## The share of Mo replaced by Re at which MoTe2 (sheet) reaches the target distance to the site's neighbours

This search looks for the share of Mo replaced by Re at which the distance to the site's neighbours of MoTe2 (sheet) equals 2.6529 Å, with a tolerance of 0.0003 Å. The calculations are done with LDA in GPAW. Runs can be performed at 0, 8.33, 14.29 and 25 % and at no other settings.

The first run, at 14.29 %, gives 2.6520 Å. This is too low, and one run does not show which direction to take. A second run at 8.33 % gives 2.6528 Å. At 8.33 %, with 2.6528 Å, the target of 2.6529 Å is met after two runs.